**Searching films that contain thorium for a target density of states near the Fermi level**

The density of states near the Fermi level of 11 films that contain thorium is calculated one by one with PBEsol in the unnamed code until one comes within 0.030 states/eV per atom of 0.361 states/eV per atom.

Values of the mean nearest-neighbour distance for all candidates come from earlier calculations and are shown here.

| candidate | crystal structure | film | mean nearest-neighbour distance (Å) |
|---|---|---|---|
| Th4ZnAg(101) | – | 9 Å, Zn at the surface | 3.0126 |
| Th5In2Pb3(11-20) | – | 9 Å, In at the surface | 3.2792 |
| Th5Sn2Pb3(11-20) | – | 9 Å, Sn at the surface | 3.2757 |
| ThPt2Si2(100) | P4/nmm | 4.3 Å | 2.5303 |
| ThNi2P2(100) | P4/nmm | 6.1 Å | 2.3700 |
| Th3ZrSi2Ge2(010) | – | 12 Å, Zr at the surface | 2.7900 |
| Th3LaNi4(100) | – | 14 Å, La at the surface | 2.6959 |
| Th2CoN3(100) | Immm | 7.0 Å | 2.0661 |
| ThWB4(010) | Cmmm | 14.4 Å | 2.0366 |
| ThB6(311) | Pm-3m | 6.2 Å | 1.8114 |
| ThCu2(10-11) | P6/mmm | 10.1 Å | 2.6137 |

Earlier results for films that contain thorium show that those with a larger mean nearest-neighbour distance mostly have a higher density of states near the Fermi level. This guides the choice of the next candidate.

The first result is that of Th5Sn2Pb3(11-20): 0.839 states/eV per atom.

The result is too high. Turning to a smaller mean nearest-neighbour distance, the next candidate is ThCu2(10-11) (2.6137 Å), which gives 0.831 states/eV per atom.

This is above the target, and ThWB4(010) is chosen next for its smaller mean nearest-neighbour distance of 2.0366 Å. It yields 0.364 states/eV per atom.

The search ends here, as this crystal is the one that was looked for.